This section determines the pressure at which K2TeOF4 (Cmcm) has a band gap of 5.88 eV, within 0.03 eV, using HSE06@PBE in GPAW 26.7.0. Structural relaxation preceded the calculations and was done with r2SCAN. For this search, the permitted settings are 0, 5, 10 and 20 GPa and no others.

The first run, at 0 GPa, gives 6.53 eV. Because the opening run already used the outermost setting and came out too high, the search could move in one direction only. The next run used 10 GPa, with the result 6.19 eV. Drawing a straight line through the last two results puts the target near 19.1 GPa, so the next run is at 20 GPa. It gives 5.89 eV. This lies within the tolerance, and the search ends here.

Below, the runs appear in the sequence in which they were carried out.

| pressure (GPa) | band gap (eV) |
|---|---|
| 0 | 6.53 |
| 10 | 6.19 |
| 20 | 5.89 |